# Finding the pressure at which MoS2 (P6_3/mmc) has the desired density

The aim is to find the pressure at which the density of MoS2 (P6_3/mmc) comes to 4.98 g/cm³, within 0.02 g/cm³. Calculations with rev-vdW-DF2 in VASP are used for this. Only the settings 0, 1.5, 3 and 4.5 GPa are available for runs.

The first run, at 1.5 GPa, gives 5.11 g/cm³. It is known that pressure raises the density. With the current value too high, this points to 0 GPa as the next setting, which gives 4.97 g/cm³. The target is 4.98 g/cm³, and this result falls within the tolerance. The search ends after two runs.